Which of 9 films with (001) faces has an electron affinity of 1.66 eV, within 0.20 eV? The electron affinity was calculated with PBEsol in GPAW, one candidate at a time. Earlier calculations give the following values of mean nearest-neighbour distance for the candidates.

```
candidate     crystal structure                     film  mean nearest-neighbour distance (Å)
Al4SiO8(001)               C2/m                   22.1 Å                               1.7757
GeO2(001)                rutile                    7.2 Å                               1.8409
KCl(001)                      –   12 Å, K at the surface                               3.0996
NaBr(001)             rock salt                    8.9 Å                               2.9299
CsTlCl2(001)                  –  14 Å, Tl at the surface                               3.1086
KI(001)               rock salt                   14.0 Å                               3.4786
PbS(001)              rock salt                   14.7 Å                               2.8172
MgSn2O5(001)               Cmcm                    5.1 Å                               1.9579
MgTa2O6(001)           P4_2/mnm                    9.2 Å                               1.8877
```

Earlier data on films with (001) faces point the way here. Those with a larger mean nearest-neighbour distance mostly show a smaller electron affinity.

The search begins with CsTlCl2(001), which gives 2.78 eV.

Too high, so we looked for a larger mean nearest-neighbour distance. The choice is KI(001), whose mean nearest-neighbour distance is 3.4786 Å, and the result is 1.75 eV.

So this is the crystal we were after, and no further candidates need checking.